The task is to find, among 11 single layers that contain sulfur, a crystal whose band gap is 1.38 eV within 0.06 eV. Each candidate is computed in turn with AM05 in SIESTA 5.4.2.

From earlier calculations we already have the mean nearest-neighbour distance for every candidate:

| candidate | mean nearest-neighbour distance (Å) |
|---|---|
| SnPbSeS | 2.7063 |
| ZrHfTaS6 | 2.4891 |
| Pb2SeS | 2.7596 |
| GeS | 2.4030 |
| CrNiS2Br2 | 2.3422 |
| In2SeS | 2.6062 |
| NbSeS | 2.5108 |
| Sn2SeS | 2.6605 |
| HfMoSnS6 | 2.4574 |
| HfSn2S6 | 2.5699 |
| HfMo2S6 | 2.4376 |

Among single layers that contain sulfur, earlier results show that the band gap is mostly larger where the mean nearest-neighbour distance is larger. This rule guides the search.

To start, we take SnPbSeS, which gives 0.98 eV. As the value falls short of the target, the next candidate should have a larger mean nearest-neighbour distance. This is Pb2SeS, at 2.7596 Å, which gives 1.44 eV. The search ends with Pb2SeS at 1.44 eV, after two runs.